The question was which pressure brings the lattice parameter a of Zr2Al2O7 (C2/m) to 7.50 Å, give or take 0.01 Å. I answered it with PBEsol runs in VASP 6.6.1. We can only run it at 0, 4, 8 and 12 GPa.

At 0 GPa, the result was 7.54 Å. We are too high at this point. It is known that pressure usually shortens the lattice parameters. That points to 4 GPa, which gives 7.51 Å. This lies within the tolerance of the target. The search took two runs.